## Picking a crystal from crystals that contain copper by its maximum zone-centre phonon frequency without LO shift

Among 14 crystals that contain copper, the search looks for one whose maximum zone-centre phonon frequency without LO shift comes to 701.4 cm⁻¹, give or take 20.0 cm⁻¹, calculating candidates one by one with r2SCAN in the unnamed code.

The following table gives the known mean atomic mass for every candidate.

| candidate | mean atomic mass (u) |
|---|---|
| TiCu (P3m1) | 56 |
| ZnCu2PbSe4 (I-42m) | 89 |
| CuAgBr2 (P3m1) | 83 |
| CuCNO (P6_3mc) | 26 |
| TlCu2BSe4 (I-4) | 82 |
| Cs2AlCuI6 (Fm-3m) | 112 |
| AlIn2Cu3O6 (C2/m) | 45 |
| Cu3Sn (Pmmn) | 77 |
| AlCuPt (P3m1) | 95 |
| Ta2CuIr (I4/mmm) | 154 |
| CoCuAgSn (Pmmm) | 87 |
| CuInS2 (R3m) | 61 |
| Al2CuAsS2 (I-4m2) | 43 |
| GaCd2CuS4 (I-42m) | 61 |

Earlier results for crystals that contain copper offer a useful guide: among them, a higher mean atomic mass mostly goes with a lower maximum zone-centre phonon frequency without LO shift. That pattern shapes the choice of which candidate to try.

The first candidate is Cs2AlCuI6, and its maximum zone-centre phonon frequency without LO shift comes out at 200.3 cm⁻¹. The value lies below the target. A lower mean atomic mass is needed, and CuAgBr2, with 83 u, gives 168.8 cm⁻¹. Against expectation, CuAgBr2 takes the value away from the target. The mean atomic mass alone cannot decide the matter, and the search goes on. Since the value is below the target, the search moves to a crystal with a lower mean atomic mass, namely TiCu (56 u), which gives 274.7 cm⁻¹. The result falls short, which calls for a crystal with a lower mean atomic mass. The choice falls on CuCNO, at 26 u, and the calculation gives 2408.7 cm⁻¹. On a linear estimate from the last two results, the target lies at a mean atomic mass near 50 u. AlIn2Cu3O6, with 45 u, is the closest of the remaining crystals and gives 707.1 cm⁻¹. This is within the tolerance of the target value, so this crystal is the answer.